This search determines the biaxial strain in the (001) plane that brings the minimum direct gap of KNbSO2 (P4mm) to 2.230 eV (tolerance 0.010 eV). Each run is an rSCAN calculation in Quantum ESPRESSO. Before the property calculations, each structure was relaxed with PBE. Runs are available only at 0, +1.5, +3 and +4.5 %.

At 0 %, the starting point, the result is 2.054 eV. With the first run at an end of the range and its result too low, the remaining candidates lie on one side. +3 % is run next and gives 2.224 eV. Result: +3 %, with 2.224 eV, meets the target of 2.230 eV.